The question addressed is which of 12 crystals of space group Cm reaches a minimum direct gap of 1.6 eV, within 0.1 eV. The minimum direct gap is obtained candidate by candidate from PBEsol calculations in Quantum ESPRESSO. The volume per atom of each candidate is known from earlier calculations and is listed below.

| candidate | volume per atom (Å³) |
|---|---|
| Li4VInO6 | 11.50 |
| Zn3HgSe2S2 | 22.13 |
| ScAlGaN3 | 11.96 |
| Ga2In4As3P3 | 24.85 |
| ScAl2InS6 | 20.37 |
| Al2AsP | 21.62 |
| AlGaIn3As3P2 | 24.72 |
| ZrWMoO8 | 16.53 |
| Al3GaP4 | 20.36 |
| Li4SiGeO6 | 10.22 |
| ScAl2GaN4 | 11.59 |
| AlGa3As3P | 22.07 |

Among crystals of space group Cm, a larger volume per atom has in earlier results mostly gone with a smaller minimum direct gap, and the selection is guided accordingly.

For Al3GaP4, the first candidate, the minimum direct gap comes out as 1.8 eV. The value is above the target. A larger volume per atom is therefore sought, and Al2AsP (21.62 Å³) is calculated next, giving 1.6 eV. This result matches the target within the tolerance, so the crystal is the one being looked for. The search required two runs.